The aim is to find, among 11 sheets that contain selenium, one whose electron affinity is 3.788 eV within 0.050 eV. Candidates are done one at a time, with PBE+D3(BJ) in VASP.

The table below gives the band gap of each candidate, taken from earlier calculations.

```
candidate                     form  band gap (eV)
Bi2Se2S                   3 layers          0.410
TiSnSe4                   2 layers          0.000
HfPt2Se6              single layer          0.716
BiSbTeSe2  turned 180°, Se over Sb          0.605
Sc4Te3Se3                 2 layers          0.464
Ga4TeSe3                  2 layers          1.233
ZrSe3                 single layer          0.259
GeSnSe2S2                 2 layers          0.236
Hf3SeS5                   3 layers          0.944
Ga5In3Se8             single layer          1.739
NbSeSBr2                  2 layers          1.353
```

For sheets that contain selenium, earlier results link band gap and electron affinity. A larger band gap usually comes with a smaller electron affinity. The next candidate is chosen on this basis.

The first calculation, for HfPt2Se6, gives 4.442 eV.

This is above the target. A candidate with a larger band gap is needed, and NbSeSBr2 (1.353 eV) is chosen. It gives 3.799 eV.

This is the crystal sought. The search took two runs.